We want the share of K replaced by Cs at which KBr (rock salt) has a mean nearest-neighbour distance of 3.2779 Å, within 0.0200 Å. To find it, runs are made with PET-OMAD-S in UPET. Only the settings 0, 25, 50, 75 and 100 % are available for calculation.

The search starts at 100 %. The result there is 3.5939 Å.

With the first setting already at the limit of the range and its result too high, every remaining candidate lies on one side. Next in line is 50 %, with a result of 3.4663 Å.

That was a move in the right direction, though not a large enough one. Going further, to 25 %, gives 3.3861 Å.

Moving in the same direction, since the last step did not go far enough, we try 0 % and obtain 3.2745 Å.

The value lies inside the tolerance, so the search finishes with four runs.

An interpolation between the runs puts the point of exactly 3.2779 Å at roughly 0.8 %.